This entry determines, by calculations with PET-MAD-S 1.6 in UPET, the strain along [010] under uniaxial stress that brings the volume per atom of NiPdSi2 (Pmn2_1) to 13.41 Å³ within 0.01 Å³. The available runs are limited to the settings -2.4, -1.2, 0, +1.2 and +2.4 %.

The initial run is made at 0 % and gives 13.44 Å³. The value so far is too high. Since stretching a crystal usually gives it more volume, the next setting is -1.2 %, which gives 13.41 Å³. That result lies within the tolerance, and the search is complete.